Here is a search problem. For Hf2Nb2Mo2C5 (Cm), at which biaxial strain in the (001) plane does the strain normal to the plane come to 1.23 % within 0.10 %? The runs use PET-MAD-S 1.6 in UPET. Keep in mind that results can be obtained for -1.6, -0.8, +0.8 and +1.6 % only, so those are the settings we can check.

Our first try is at -0.8 %, and it comes out at 0.59 %.

With the result too low, we use a piece of physics: a crystal that is stretched in a plane usually gets thinner across it. That puts the next setting at -1.6 %, and the calculation gives 1.19 %. We are within the tolerance now, and the search stops.